Calculations with r2SCAN+D3(BJ) in the unnamed plane-wave code are used to find the pressure at which H8C13 (P-1) has a density of 1.63 g/cm³. A deviation of up to 0.01 g/cm³ is accepted. The available settings are 0, 0.5, 1, 1.5 and 2 GPa, and no others can be run.

A first run at 0 GPa gives 1.46 g/cm³. So far the result is too low. It is known that pressure raises the density. This points to 0.5 GPa as the next setting, which gives 1.53 g/cm³.

A straight line through the last two points crosses the target at about 1.21 GPa. Of the available settings, 1 GPa is nearest. It gives 1.57 g/cm³. The direction was right, but the step was too short. Going further to 2 GPa gives 1.63 g/cm³. That lies within the tolerance around the target of 1.63 g/cm³. The search stops here.